The thickness of a film with (100) faces at which the electron affinity of SiO2 (rutile) reaches 3.32 eV, within 0.02 eV, was determined by calculations with HSE06@PBE in GPAW 26.7.0. Before these calculations, the structures were relaxed with PBEsol. The answer has to be looked for among 4.2, 6.3, 8.4 and 10.5 Å, since runs are possible at these settings only.

The search was started at 4.2 Å, where 3.62 eV was obtained.
Since the first run already used an extreme setting and its value came out too high, the search could only continue in one direction. The next run was made at 6.3 Å, which gave 3.48 eV.
The step brought the value closer, but not close enough, so 10.5 Å was tried next, further in the same direction. It gave 3.32 eV.
With this result the target of 3.32 eV is reached within the tolerance, and the search was ended after three runs.

For reference, the runs are collected in the table below, in order of execution.

| thickness (Å) | electron affinity (eV) |
|---|---|
| 4.2 | 3.62 |
| 6.3 | 3.48 |
| 10.5 | 3.32 |